### Search over biaxial strain in the (001) plane for a target density of GaSb (zinc blende)

Calculations with PBE in CP2K 2026.2 are used to find the biaxial strain in the (001) plane at which the density of GaSb (zinc blende) comes to 5.306 g/cm³, within 0.009 g/cm³. The choice of setting is confined to -2, -1, 0 and +1 %, as runs cannot be performed anywhere else.

A first run was made at 0 %, giving 5.248 g/cm³.
The result so far is too low. Given that stretching a crystal usually lowers its density, the appropriate next setting is -2 %, and the value obtained with it is 5.374 g/cm³.
A straight line through the last two runs reaches the target at about -0.9 %. The nearest available setting, -1 %, was run next and gave 5.309 g/cm³.
As the target is reached within the tolerance, the search is stopped. Three runs were made in all.